The aim here is to find the share of Bi replaced by Sb at which YBi (rock salt) has a transverse speed of sound of 2.30 km/s, to within 0.02 km/s. The runs were done with r2SCAN in the unnamed code. Calculations are available only at the following settings: 0, 25, 50, 75 and 100 %.

At 25 %, the starting point, the result is 2.25 km/s. The value is below the target. With only one point the direction is not yet known, so we tried 50 % next and got 2.36 km/s. Here the available settings are simply too coarse. The target of 2.30 km/s falls between neighbouring settings 25 % and 50 %, and neither result is within the tolerance. Interpolating in a straight line gives about 36 %. The closest actual result is 2.25 km/s, for 25 %.